The question considered here is which of 8 crystals that contain cadmium reaches an effective hole mass of 0.24 mₑ to within 0.04 mₑ. Calculations in SIESTA 5.4.2 with PBE address it, candidate by candidate. The band gap of each candidate is known from earlier calculations and is listed in the following table.

| candidate | structure | band gap (eV) |
|---|---|---|
| Zn3CdO4 | Pm | 0.433 |
| Mg8ZnCdO10 | P2/m | 2.710 |
| Zn4CdS5 | R3m | 1.723 |
| ZnAl3GaCdO8 | P-1 | 1.891 |
| Zn4CdS5 | I-4m2 | 1.901 |
| Cd4TeS3 | Amm2 | 0.329 |
| Mg2ZnCdO4 | P3m1 | 0.947 |
| Zn4CdSe5 | I-4m2 | 1.129 |

In selecting candidates, use is made of the observation, based on earlier results for crystals that contain cadmium, that a larger band gap is mostly associated with a larger effective hole mass. The calculation for ZnAl3GaCdO8, taken first, gives 1.31 mₑ. This value is too high, so a crystal with a smaller band gap is considered next: Cd4TeS3, whose band gap is 0.329 eV. It gives 0.21 mₑ. With this result, the crystal sought has been found, the target of 0.24 mₑ having been met after two runs.